Which of 9 crystals that contain oxygen has a density of 6.78 g/cm³, within 0.10 g/cm³? Each candidate is calculated in turn. The calculations use PBEsol in the unnamed plane-wave code. For all candidates, the mean atomic mass is known in advance. The values follow.

| candidate | mean atomic mass (u) |
|---|---|
| BaBiO3 (cubic perovskite) | 79 |
| BaRuO3 (cubic perovskite) | 57 |
| SnO2 (Pnnm) | 50 |
| KCaInWO6 (Imm2) | 47 |
| TaAgO3 (cubic perovskite) | 67 |
| MgO (P6_3/mmc) | 20 |
| CoO (rock salt) | 37 |
| Sn3O4 (P2_1/m) | 60 |
| CdH2O2 (P3m1) | 29 |

The candidates are crystals that contain oxygen. For such crystals that contain oxygen, earlier results link a higher mean atomic mass with a higher density in most cases. The choice relies on this link.

A first calculation for TaAgO3 gives 9.07 g/cm³.

The result is too high. Next comes KCaInWO6, with a lower mean atomic mass of 47 u. Its value is 5.96 g/cm³.

A straight line through the last two results puts the target at a mean atomic mass of about 52 u. Of the remaining candidates, SnO2 comes nearest, at 50 u. It gives 6.85 g/cm³.

That is the crystal looked for. No further candidates are needed.